The task is to find the pressure at which the density of Sr3Ru2O7 (I4/mmm) reaches 6.33 g/cm³, within 0.01 g/cm³. Calculations with PBEsol in the unnamed plane-wave code answer it. The search is limited to 0, 0.3, 0.7, 1.5 and 5 GPa. Runs cannot be made at any other setting.

First run: at 0 GPa, the value is 6.28 g/cm³. So far the result is too low. Since pressure raises the density, the search moves to 0.3 GPa. That run gives 6.29 g/cm³. A linear estimate from the last two runs points to about 1.50 GPa. The closest setting that can be used is 1.5 GPa. The result there is 6.33 g/cm³. That is close enough to 6.33 g/cm³. No further runs are needed.